**Searching crystals that contain arsenic for a chosen band gap**

Which of 11 crystals that contain arsenic has a band gap of 1.27 eV, to within 0.06 eV? We calculate the band gap for one candidate at a time, using PBEsol0 in the unnamed plane-wave code. Note for beginners: the structures were not relaxed with the same method. That step was done beforehand with PBE. Before we start, here is the mean atomic mass of each candidate, which is known in advance.

| candidate | structure | mean atomic mass (u) |
|---|---|---|
| Al5Sb2As3 | R3m | 60.3 |
| Al3Ga2Sb2As3 | R3m | 68.9 |
| BAs | zinc blende | 42.9 |
| GaAs | zinc blende | 72.3 |
| Al4GaAs4P | R3m | 50.8 |
| InAs | zinc blende | 94.9 |
| Rb5Ca2As3 | I4/mmm | 73.2 |
| In3AsP2 | I-4m2 | 80.2 |
| Cs3Rb2Ca2As3 | Imm2 | 87.5 |
| AlAs | zinc blende | 51.0 |
| Cs5Ca2As3 | I4/mmm | 96.9 |

A helpful pattern from earlier results on crystals that contain arsenic is that a higher mean atomic mass usually comes with a smaller band gap. We follow it when choosing.

Our first calculation is for BAs, and it gives 2.48 eV. Too high. Following the rule of thumb, we move to a higher mean atomic mass and try GaAs (72.3 u), which gives 1.53 eV. If we draw a straight line through the last two results, the target falls at a mean atomic mass of roughly 80.3 u. The closest remaining candidate is In3AsP2 (80.2 u), which gives 1.25 eV. The result is near enough to 1.27 eV, and this crystal is the one we wanted.